The aim is to find, among 11 cadmium-doped crystals, one with a substitution energy of 5.23 eV, within 0.40 eV. Candidates are calculated one after the other with r2SCAN+rVV10 in the unnamed plane-wave code. Known values of the distance to the site's neighbours, from previous calculations, for all candidates:

| candidate | crystal structure | defect | mean distance to neighbours (Å) |
|---|---|---|---|
| ZnAg2SiO4 | Pc | Cd-doped, cell of 32 atoms | 2.15 |
| InCuSe2 | I-42d | Cd-doped, cell of 32 atoms | 2.63 |
| Ga2S3 | Cc | Cd-doped, cell of 30 atoms | 2.50 |
| AlIn3N4 | P-43m | Cd-doped, cell of 32 atoms | 2.24 |
| Cu2ZnSnS4 | I-42m | Cd-doped, cell of 40 atoms | 2.51 |
| SrTiO3 | I4/mcm | Cd-doped, cell of 40 atoms | 2.12 |
| Ga3In2As5 | R3m | Cd-doped, cell of 30 atoms | 2.58 |
| Mg3Sc2Ru | P4/mmm | Cd-doped, cell of 54 atoms | 3.11 |
| Ba2In2O5 | Ima2 | Cd-doped, cell of 36 atoms | 2.27 |
| Ga3InP4 | Amm2 | Cd-doped, cell of 32 atoms | 2.48 |
| PbTiO3 | P4mm | Cd-doped, cell of 40 atoms | 2.20 |

The choice of the next candidate follows a trend from earlier results for cadmium-doped crystals: where the distance to the site's neighbours is larger, the substitution energy is mostly lower. The search starts with Cd-doped Ga2S3, which gives 1.48 eV. The result falls short of the target. Next comes Cd-doped PbTiO3, whose distance to the site's neighbours is smaller at 2.20 Å. Result: 9.47 eV. A straight line through the last two results puts the target at a distance to the site's neighbours of about 2.36 Å. Of the remaining candidates, Cd-doped Ba2In2O5 comes nearest (2.27 Å) and gives 2.73 eV. The last two results define a straight line that reaches the target at a distance to the site's neighbours of about 2.24 Å. The next candidate, Cd-doped AlIn3N4 (2.24 Å), gives 5.19 eV. This crystal is the one sought, and the search stops after four runs.